## VMoSi3Ge (Amm2): density controlled by pressure

To locate the pressure that brings the density of VMoSi3Ge (Amm2) to 6.35 g/cm³ (tolerance 0.01 g/cm³), we carried out a series of PET-OMAD-S calculations with UPET. Calculations are available only at the following settings: 0, 1.5, 3 and 4.5 GPa.

We began at 0 GPa, which yields 6.31 g/cm³.

Because pressure raises the density, a value that is too low indicates on which side the target lies. The next run was therefore made at 3 GPa and yielded 6.42 g/cm³.

A linear estimate from the last two results places the target near 1.1 GPa. At the closest available setting, 1.5 GPa, we obtain 6.37 g/cm³.

Neither 0 GPa nor 1.5 GPa, although adjacent and bracketing the target of 6.35 g/cm³, yields a result within the tolerance. The closest is obtained with 1.5 GPa, at 6.37 g/cm³. A linear estimate between the two results gives about 1.0 GPa for the point at which the target would be met.